Our task is to find, among 9 crystals of space group P4/mmm that contain thallium, a crystal with an elastic constant C13 of 55 GPa, within 2 GPa. Each candidate is calculated in turn with PET-OMat-S, using UPET.

Earlier calculations provide the mean nearest-neighbour distance for each of the candidates, and we collect these values in the table that follows.

| candidate | mean nearest-neighbour distance (Å) |
|---|---|
| Mn3Zn2Tl | 2.6890 |
| GaTlAs2 | 2.9196 |
| MnCrTl2Cl6 | 2.6970 |
| GaTlSeS | 2.7903 |
| Rb2AlTlCl6 | 2.7693 |
| Cs2TlAuI6 | 3.1817 |
| Rb2GaTlCl6 | 2.8174 |
| ZnTlPt2 | 2.7558 |
| AlTlSeS | 2.7988 |

Our choice is guided by earlier results for crystals of space group P4/mmm that contain thallium, in which a larger mean nearest-neighbour distance mostly went along with a lower elastic constant C13. Beginning with Cs2TlAuI6, we find an elastic constant C13 of 4 GPa. To raise the result, a candidate with a smaller mean nearest-neighbour distance is selected: GaTlAs2 (2.9196 Å), giving 22 GPa. Since the value is too low, the search turns to a smaller mean nearest-neighbour distance, choosing Rb2AlTlCl6 (2.7693 Å). It gives 4 GPa. The rule of thumb fails for Rb2AlTlCl6, whose result lies further from the target, and this reminds us that the mean nearest-neighbour distance is not the only influence. We carry on with the search. As the last result is too low, we pick Mn3Zn2Tl, whose mean nearest-neighbour distance of 2.6890 Å is smaller, and find 56 GPa. Since this is within the tolerance of the target, this crystal is the one we were looking for.